The in-plane stress of GeSn (zinc blende) is to reach 1.310 GPa, within 0.300 GPa, by choice of the biaxial strain in the (001) plane. Runs use WC in GPAW. No settings other than -3, -1.5, +1.5 and +3 % are available for runs.

The first run, at +3 %, gives 2.182 GPa. The value so far is too high. Since more stretching needs more tensile stress, the next run uses +1.5 %, which gives 1.164 GPa. That is close enough to the target, so the search stops here.